Among 13 crystals that contain gallium, one with a volume per atom of 30.06 Å³ within 1.00 Å³ is sought. PBE calculations in VASP treat one candidate at a time.

The mean atomic mass is already known for each candidate:

\begin{tabular}{lr}
\hline
candidate & mean atomic mass (u) \\
\hline
GaP2 (I4/mcm) & 44 \\
Ga3Bi2N3 (R32) & 84 \\
Ga5Sb2As3 (I-4m2) & 82 \\
AlGa3Sb4 (P3m1) & 90 \\
Ga2N (cubic Laves) & 51 \\
Cs3Ga (Cu3Au type) & 117 \\
Ga2GeSeS4 (I-42m) & 52 \\
Ga2SnO2 (P4/mmm) & 58 \\
GaTl5 (P6/mmm) & 182 \\
GaO4 (Pm-3m) & 27 \\
GaIn3P4 (Pm-3m) & 67 \\
GaP2 (P-4m2) & 44 \\
Ga3As2P (Cc) & 65 \\
\hline
\end{tabular}

Earlier results for crystals that contain gallium show that those with a higher mean atomic mass mostly have a larger volume per atom. This trend guides the choice of candidates, and it applies only to crystals that contain gallium.

A first calculation for GaP2 (P-4m2) yields 17.79 Å³. The next candidate, Ga5Sb2As3, has a higher mean atomic mass of 82 u and gives 26.14 Å³. A linear estimate through the last two points gives a mean atomic mass of about 100 u, so AlGa3Sb4, at 90 u, is next. It yields 30.08 Å³. With this result the crystal meets the target of 30.06 Å³, after three runs in all.